# Which thickness of a hydrogen-capped film with (110) faces gives SiC (zinc blende) the band gap we want?

Using GLLB-SC in GPAW, I look for the thickness of a hydrogen-capped film with (110) faces at which the band gap of SiC (zinc blende) equals 3.51 eV, within 0.08 eV. Before these calculations, I relaxed the crystal structures with a different method, PBE. For this exercise, runs are possible at 4.6, 7.7, 10.8 and 13.9 Å only.

The first calculation is at 10.8 Å. It gives 3.16 eV.

This is too low, and one run does not tell me which way to go. So I make a second run at 7.7 Å, which gives 3.53 eV.

Close enough: the search finishes here, after two runs in total.